Screening crystals that contain sulfur for a set longitudinal speed of sound

Candidate by candidate, PBEsol calculations in VASP test 15 crystals that contain sulfur for a longitudinal speed of sound within 0.09 km/s of 4.71 km/s. The following table gives the known mean atomic mass of each candidate.

| candidate | mean atomic mass (u) |
|---|---|
| Lu2CdS4 (spinel) | 84.4 |
| NaTiS2 (R-3m) | 33.7 |
| InCdPS (R3m) | 72.6 |
| Zn4SeS3 (P-43m) | 54.6 |
| In2TeS (Pmn2_1) | 97.3 |
| Ba2Se3S (P1) | 90.6 |
| Zn3HgSeS3 (P3m1) | 71.5 |
| AlInS2 (C2/c) | 51.5 |
| ZrS2 (I-42d) | 51.8 |
| Zn3TeS2 (I-4m2) | 64.6 |
| GaInTeS (Pmn2_1) | 86.1 |
| Cd3HgTe3S (Pm) | 119.1 |
| Mg4GaInAg2S8 (Amm2) | 47.1 |
| GaInAg2S4 (I-4) | 66.1 |
| SrPb3S4 (Pm-3m) | 104.7 |

For crystals that contain sulfur, earlier results link the two properties in opposite directions: where the mean atomic mass is higher, the longitudinal speed of sound is mostly lower. That pattern steers the search.

Ba2Se3S goes first, with a longitudinal speed of sound of 3.33 km/s.

Too low. We turn to Zn4SeS3, whose mean atomic mass is lower at 54.6 u, and obtain 5.14 km/s.

Drawing a straight line through the latest two points, we expect the target at a mean atomic mass of about 63.2 u. Zn3TeS2, with 64.6 u, is the nearest choice and returns 4.65 km/s.

This crystal fits the target, and the search finishes after three runs.